Finding the strain along [001] under uniaxial stress at which FeNi (P4/mmm) reaches a target uniaxial stress

The uniaxial stress of FeNi (P4/mmm) is to be brought to -1.943 GPa, within 0.300 GPa, by choosing the strain along [001] under uniaxial stress. The calculations use VASP with PBEsol. Calculations can be done at -1.6, -0.8, +0.8 and +1.6 % and at no other setting.

The first value, obtained at +1.6 %, is 3.523 GPa.

It is known that more stretching needs more tensile stress. With the current value too high, the search continues at +0.8 %, which yields 1.783 GPa.

By a linear estimate from the last two runs, the target lies at about -0.91 %. The next run is at -0.8 %, the nearest available setting, and gives -1.746 GPa.

This is within the tolerance, and the search ends.